## Ta2NbN3 (R32): biaxial strain in the (0001) plane for a specified mean nearest-neighbour distance

The biaxial strain in the (0001) plane that brings the mean nearest-neighbour distance of Ta2NbN3 (R32) to 2.2425 Å ± 0.0010 Å is sought, using MACE-MPA-0 in MACE. The answer must come from runs at 0, +1.2, +2.4 and +3.6 %, since these are the only settings that can be computed.

A first calculation at 0 % yields 2.2237 Å.

Stretching a crystal usually moves its atoms apart. As the value is too low, +2.4 % is the next setting to try. It gives 2.2422 Å. With this result inside the tolerance, the search ends. It took two runs.